We look for the biaxial strain in the (0001) plane that brings the in-plane stress of Co2NiMo2Si4 (P3m1) to 4.663 GPa. A deviation of 1.000 GPa is allowed. The method is PET-MAD-S 1.6, in UPET 0.3.1. Runs are possible only at -3, -1.5, +1.5 and +3 %.

At −1.5 %, the first run gives −5.676 GPa.
At this point the value is too low. The next setting follows from a known fact: more stretching needs more tensile stress. So we take +1.5 %. This gives 4.945 GPa.
The value lies within the tolerance, so we stop.
To hit 4.663 GPa exactly, interpolation suggests a setting of about +1.42 %.